# Maximum zone-centre phonon frequency without LO shift of ZrS2 (single layer) as a function of strain along the line at right angles to a shortest lattice vector under uniaxial stress

The runs below seek the strain along the line at right angles to a shortest lattice vector under uniaxial stress at which ZrS2 (single layer) has a maximum zone-centre phonon frequency without LO shift of 339.7 cm⁻¹, within 2.0 cm⁻¹. All of them were carried out with LDA in SIESTA. Because runs are possible only at 0, +1.2, +2.4 and +4.8 %, any setting outside this list lies beyond what the data set can address.

At 0 %, the starting point, the calculation yields 348.8 cm⁻¹. The search began at one end of the settings, where the result turned out too high. Only one direction was left open after that, and the following run, at +1.2 %, gave 345.5 cm⁻¹. A linear estimate from the last two runs places the target near +3.3 %, so the next run is made at the nearest available setting, +2.4 %. It yields 342.7 cm⁻¹. Drawing a straight line through the two most recent results puts the target at about +3.7 %. The closest setting that can be used is +4.8 %, which gives 334.3 cm⁻¹. Although the target of 339.7 cm⁻¹ lies between the results of +2.4 % and +4.8 %, which are neighbours among the available settings, neither result is within the tolerance, so no setting was found. Of the two, +2.4 % is closer, at 342.7 cm⁻¹, and a straight line through both results reaches the target near +3.3 %.